# A screen of crystals of space group Cmc2_1 for a target formation energy

Candidates are calculated one after another until one has a formation energy of −2.4362 eV/atom, within 0.1000 eV/atom. The pool holds 16 crystals of space group Cmc2_1. The method is MACE-MPA-0 in MACE. Earlier calculations provide the mean nearest-neighbour distance for all candidates. The table gives them.

\begin{tabular}{lr}
\hline
candidate & mean nearest-neighbour distance (Å) \\
\hline
Zn2CdTe3 & 2.72 \\
Zn2CdS3 & 2.40 \\
BaCa2As2 & 3.02 \\
Ag2GeS3 & 2.34 \\
In3AsN2 & 2.27 \\
PdBi & 2.90 \\
Ge2As2O & 2.10 \\
Cd3Se2S & 2.64 \\
LaTaO4 & 2.04 \\
Na2GeO3 & 1.95 \\
K2SiO3 & 1.99 \\
NbAlO4 & 1.84 \\
Zn2CdSe3 & 2.52 \\
In3SbAs2 & 2.71 \\
Al4CO4 & 1.81 \\
AlIn2N3 & 2.04 \\
\hline
\end{tabular}

Earlier results for crystals of space group Cmc2_1 show a trend. Those with a larger mean nearest-neighbour distance mostly have a higher formation energy. This guides the choice of candidate. The first candidate is Zn2CdSe3. Its formation energy comes out as −0.6925 eV/atom. The target is lower. Hence Na2GeO3 is tried, whose mean nearest-neighbour distance is smaller at 1.95 Å. Its value is −1.9294 eV/atom. This is above the target. The next candidate should have a smaller mean nearest-neighbour distance. The choice is Al4CO4 (1.81 Å), which gives −2.4263 eV/atom. With this result the search is complete after three runs. This crystal is the answer.